# Finding the pressure that sets the mean nearest-neighbour distance of AlB5N6 (Cm)

For AlB5N6 (Cm), the pressure is adjusted until the mean nearest-neighbour distance comes to 1.5817 Å, within 0.0010 Å. The mean nearest-neighbour distance is calculated with GFN1-xTB in tblite 0.8.0. Runs are available only at 0, 4, 8 and 16 GPa.

Run one is at 0 GPa and gives 1.5867 Å.

So far the result is too high. Because pressure usually brings the atoms closer together, the search moved to 8 GPa. That run gave 1.5758 Å.

A straight line through the last two runs reaches the target at about 3.7 GPa. The nearest available setting is 4 GPa. It gives 1.5811 Å.

This is within the tolerance of the target, so the search stops.

The following table gives every run from the text above. The rows follow the order of the runs.

```
pressure (GPa)  mean nearest-neighbour distance (Å)
0                                            1.5867
8                                            1.5758
4                                            1.5811
```